**Finding the biaxial strain in its plane that gives BiSbTe2Se (single layer) a chosen band gap**

We want to know at which biaxial strain in its plane the band gap of BiSbTe2Se (single layer) reaches 0.53 eV, within 0.01 eV. We answer this with PBE calculations in VASP. Runs are available at -1, 0, +1 and +2 % and at no other settings.

The first run, at 0 %, gives 0.70 eV.
That is above the target. To learn which way to go we need a second point, and at −1 % the result is 0.80 eV.
Fitting a straight line through the last two runs, we expect the target near +1.7 %. The closest setting available is +2 %, and there the result is 0.53 eV.
This is within the tolerance, so the search is complete.